### Volume per atom of Ta2NbW2C5 (R-3m) as a function of pressure

Question: at which pressure does the volume per atom of Ta2NbW2C5 (R-3m) reach 10.839 Å³, within 0.020 Å³? Calculations with CHGNet 0.3.0 in the chgnet package answer it. The set of possible settings is fixed. It consists of 0, 2.5, 5, 7.5 and 10 GPa.

A first calculation at 2.5 GPa yields 10.925 Å³. Because pressure lowers the volume per atom and the current value is too high, the next setting to try is 5 GPa. This yields 10.829 Å³. This meets the target: 5 GPa, with 10.829 Å³. It took two runs. By interpolation, the value would be exactly 10.839 Å³ at about 4.74 GPa.